**Finding a target band gap among crystals of space group I-4**

Target band gap: 1.653 eV, within 0.200 eV. Candidates: 14 crystals of space group I-4. Calculated one by one, PBE, GPAW 26.7.0. Relaxation was done separately, with PBEsol.

Each candidate's mean atomic mass is already available. Here it is.

\begin{tabular}{lr}
\hline
candidate & mean atomic mass (u) \\
\hline
Al4GaP5 & 33.25 \\
GaNO4 & 24.62 \\
Zn4SnO5 & 46.02 \\
AlInCu2Se4 & 73.10 \\
AlNO4 & 17.50 \\
Ga4InAs5 & 76.83 \\
VGaCu2Se4 & 70.46 \\
CdGePbSe4 & 101.16 \\
BaW2PbO8 & 70.02 \\
LiLaW2Se8 & 95.44 \\
Si4PbC5 & 37.96 \\
Mg2SiSnN4 & 31.43 \\
CdGePbTe4 & 128.95 \\
Ga2HgS4 & 66.90 \\
\hline
\end{tabular}

For crystals of space group I-4, a higher mean atomic mass mostly goes with a smaller band gap. That is from earlier results. We use it to pick the next candidate.

LiLaW2Se8 first. Result: 0.406 eV. This is below the target, so a crystal with a lower mean atomic mass is next: AlInCu2Se4, with 73.10 u. It gives 0.346 eV. Result for AlInCu2Se4 went the wrong way. Mean atomic mass alone does not decide it. Continuing. Under target, so lower mean atomic mass next. Candidate Zn4SnO5, mean atomic mass 46.02 u. Result: 0.981 eV. Too low a result points to a lower mean atomic mass, and Al4GaP5, at 33.25 u, is calculated next, yielding 1.600 eV. That matches the target of 1.653 eV. This is the crystal we looked for.